You vary the biaxial strain in the (001) plane for SiGeO4 (Cmmm) until its maximum zone-centre phonon frequency without LO shift comes to 883 cm⁻¹ within 3 cm⁻¹. The calculations run in GPAW with PBE. You can run the calculation only at -1.5, -0.75, 0, +0.75 and +1.5 %.

You start at 0 % and obtain 853 cm⁻¹. The value is below the target. A single run gives no direction, so you try -1.5 % next and get 884 cm⁻¹. With this result the search is complete.